The task is to pick out, among 8 crystals that contain rubidium, one with a mean nearest-neighbour distance of 3.23 Å, within 0.02 Å. Each candidate is calculated in turn with LAK in VASP 6.6.1.

The mean atomic mass of all candidates is already available and is shown below.

| candidate | structure | mean atomic mass (u) |
|---|---|---|
| RbLaO2 | R-3m | 64.1 |
| RbMnBi | P4/nmm | 116.5 |
| RbLiSO | P3m1 | 35.1 |
| Rb2ClF | P4/mmm | 56.3 |
| Rb2PtSi2 | P-3m1 | 84.4 |
| RbSe3Br | R3m | 80.5 |
| CsRbPb2Br6 | P4/mmm | 111.2 |
| Rb2Se | antifluorite | 83.3 |

Earlier results for crystals that contain rubidium offer a useful guide: among them, a higher mean atomic mass mostly goes with a larger mean nearest-neighbour distance. That pattern shapes the choice of which candidate to try.

The first candidate is Rb2ClF, and its mean nearest-neighbour distance comes out at 3.11 Å. Since the value is below the target, the search moves to a crystal with a higher mean atomic mass, namely RbLaO2 (64.1 u), which gives 2.62 Å. The result for RbLaO2 moved away from the target, against the rule of thumb, so the mean atomic mass is evidently not all that counts. The search goes on. Since the value is below the target, the search moves to a crystal with a higher mean atomic mass, namely CsRbPb2Br6 (111.2 u), which gives 3.23 Å. The result sits close enough to the target to settle the matter, and the search ends with this crystal after three runs.